Calculations with PET-OMat-S, performed in UPET, are used to determine the pressure at which the lattice parameter c of Pt2Ge (P6_3/mmc) equals 6.1267 Å to within 0.0100 Å. Calculations are available only at the following settings: 0, 1.5, 3, 4.5 and 6 GPa.

A first calculation is made at 0 GPa and returns 6.1811 Å. The result up to this point is too high. Given that pressure usually shortens the lattice parameters, the setting 3 GPa is examined next. It gives 6.0828 Å. A linear estimate from the last two runs places the target near 1.7 GPa. The closest setting available is 1.5 GPa, which yields 6.1296 Å. This is within the tolerance around the target, and no further runs are needed. The search required three runs in total.

For reference, all runs discussed so far are collected below, in chronological order.

```
pressure (GPa)   c (Å)
0               6.1811
3               6.0828
1.5             6.1296
```